Finding a crystal with a chosen density of states near the Fermi level among crystals of space group Fm-3m

Out of 8 crystals of space group Fm-3m, I looked for one with a density of states near the Fermi level of 0.30 states/eV per atom, within 0.05 states/eV per atom. Each candidate was calculated in turn using revPBE in VASP 6.6.1. The mean atomic mass of each candidate is already known and is listed in the table below.

| candidate | mean atomic mass (u) |
|---|---|
| Ni3Sn | 73.7 |
| Sr2OsGeO6 | 53.4 |
| CaLaTa2O6 | 63.7 |
| Ni3Pt | 92.8 |
| Ni3Pd | 70.6 |
| Ni3Sb | 74.5 |
| CaLaTi2O6 | 37.1 |
| CaLaRu2O6 | 47.7 |

Earlier results for crystals of space group Fm-3m show that those with a higher mean atomic mass mostly have a higher density of states near the Fermi level, and this was used to guide the choice of candidates.

1. For the first candidate, Sr2OsGeO6, the density of states near the Fermi level is 0.39 states/eV per atom.
2. The value is above the target, so the next candidate has a lower mean atomic mass. This is CaLaRu2O6 (47.7 u), which gives 0.49 states/eV per atom.
3. For CaLaRu2O6 the value went the wrong way, which shows that the mean atomic mass does not decide everything. The search carries on from here. Since the result is too high, I moved to CaLaTi2O6, whose mean atomic mass is lower at 37.1 u, and this gives 0.28 states/eV per atom.

Since this is within the tolerance, the search ended here with the crystal that was being looked for, having needed three runs.